### Share of Ni replaced by Pd and the lattice parameter a of Ni7Pt (C2/m)

At which share of Ni replaced by Pd does the lattice parameter a of Ni7Pt (C2/m) come to 8.7781 Å, within 0.0200 Å? The question is addressed by calculations with EAM, carried out in LAMMPS. Runs can be carried out at 0, 3.57, 7.14 and 14.29 %, and at no other settings.

The first run, at 7.14 %, gives 8.7416 Å. The value is too low. Since one run alone does not indicate the direction, a second calculation follows at 0 %, yielding 8.6721 Å. Drawing a straight line through the two most recent results puts the target near 10.9 %. The closest setting that can be used, 14.29 %, yields 8.8249 Å. The target 8.7781 Å falls between the results for 7.14 % and 14.29 %, which are adjacent settings. Both miss the tolerance. Closest: 7.14 %, at 8.7416 Å. A straight line between the two results crosses the target near 10.3 %.